Which of 16 crystals of space group P4mm that contain oxygen has a formation energy of -2.5406 eV/atom, within 0.0500 eV/atom? We calculate the formation energy for one candidate at a time, with r2SCAN in GPAW 26.7.0. For each candidate, the volume per atom comes from earlier calculations. They are listed here.

| candidate | volume per atom (Å³) |
|---|---|
| Sr2HfTiO6 | 13.1 |
| HfTiPb2O6 | 13.6 |
| BaSrPb2O6 | 15.5 |
| CaHfPb2O6 | 14.7 |
| MgTiO3 | 12.4 |
| Sr2ZrTiO6 | 13.2 |
| PbTiO3 | 13.2 |
| ZrSnO3 | 14.4 |
| Ba3ZrTi2O9 | 13.6 |
| BaTiO3 | 13.1 |
| ZrSnPb2O6 | 14.1 |
| ZrTiSn2O6 | 13.7 |
| CaTiPb2O6 | 14.1 |
| CaTiO3 | 11.8 |
| PbZrO3 | 14.6 |
| WMoO6 | 14.0 |

Earlier results for crystals of space group P4mm that contain oxygen show a pattern. Those with a larger volume per atom mostly have a higher formation energy. This guides the choice of the next candidate.

For CaTiPb2O6, the first candidate, the formation energy is -2.1721 eV/atom. The result is above the target. We turn to a crystal with a smaller volume per atom: HfTiPb2O6, at 13.6 Å³. Its result is -2.6369 eV/atom. A linear estimate puts the ideal volume per atom at about 13.7 Å³. Among those left, ZrTiSn2O6 is nearest with 13.7 Å³. It gives -2.5177 eV/atom. So the search has found its crystal. It took three runs.